We wanted to find the strain along [100] under uniaxial stress at which the volume per atom of In4Sb2AsP (Pm) came to 32.224 Å³, within 0.020 Å³, and answered this with PBE calculations in VASP 6.6.1. Calculations were limited to the settings -2, -1, 0, +1 and +2 %.

A first run was made at -1 %. It gave 31.921 Å³.
The result so far was too low. Since stretching a crystal usually gives it more volume, the next run used +1 %, which gave 32.124 Å³.
A straight line through the last two runs reached the target at about +2.0 %. The nearest available setting was +2 %, which gave 32.228 Å³.
This was within the tolerance of the target, and the search ended after three runs.